# A target band gap among crystals that contain arsenic

The target is a band gap of 0.498 eV, within 0.030 eV, and the candidates are 8 crystals that contain arsenic. Calculations with PBEsol+D3(BJ)+SOC in GPAW 26.7.0 are run for one of them at a time. Before these calculations, the structures had been relaxed with a different method, PBEsol.

The table below lists the known mean atomic mass of each candidate.

<table>
<tr><th>candidate</th><th>structure</th><th>mean atomic mass (u)</th></tr>
<tr><td>In4SbAs3</td><td>P-43m</td><td>100.7</td></tr>
<tr><td>Al4SbAs2P</td><td>Cm</td><td>51.3</td></tr>
<tr><td>Ga2AsP</td><td>Cm</td><td>61.3</td></tr>
<tr><td>InAs</td><td>rock salt</td><td>94.9</td></tr>
<tr><td>B4SbAs3</td><td>P-43m</td><td>48.7</td></tr>
<tr><td>Al4SbAs3</td><td>P-43m</td><td>56.8</td></tr>
<tr><td>Ga4SbAs3</td><td>P-43m</td><td>78.2</td></tr>
<tr><td>AlAs</td><td>zinc blende</td><td>51.0</td></tr>
</table>

Earlier results for crystals that contain arsenic show that those with a higher mean atomic mass mostly have a smaller band gap, and this guides the choice.

1. Our first choice is InAs. The result is 0.000 eV.
2. The result falls short of the target. Next comes Ga4SbAs3, with a lower mean atomic mass of 78.2 u, and it gives 0.000 eV.
3. Since the value is too low, we pick a candidate with a lower mean atomic mass. That is Al4SbAs3, at 56.8 u, which yields 0.484 eV.

So this is the crystal in question, and no further candidates need to be checked.